Using LDA+SOC in GPAW 26.7.0, we search for the strain along [001] under uniaxial stress at which the band gap of InBN2 (P-4m2) equals 0.92 eV to within 0.02 eV. The geometries entering these calculations come from a prior relaxation with r2SCAN. We should keep in mind that runs are possible only at -1.5, 0, +1.5 and +3 %.

At 0 %, the first calculation gives a value of 0.82 eV. This is too low, and a single run does not tell us which way to move, so we make a second run at +1.5 %. It gives 0.70 eV. A straight line through the last two runs reaches the target at about -1.3 %. The nearest available setting is -1.5 %, which gives 0.91 eV. The result therefore lies close enough to the target of 0.92 eV, and we stop after three runs.